### Finding the biaxial strain in the (001) plane that gives MnRu3O8 (C2/m) the volume per atom we want

Our goal here is a volume per atom of 10.25 Å³ for MnRu3O8 (C2/m), within 0.01 Å³. We vary the biaxial strain in the (001) plane and calculate each setting with PBE in the unnamed code. The runs are limited to -1.5, 0, +1.5 and +3 %, and nothing in between.

At 0 %, our first calculation gives 10.35 Å³.

Right now we are too high. Here the physics helps: stretching a crystal usually gives it more volume. That points us to -1.5 %, which gives 10.25 Å³. We now hit 10.25 Å³ within the tolerance, which finishes the search after two runs.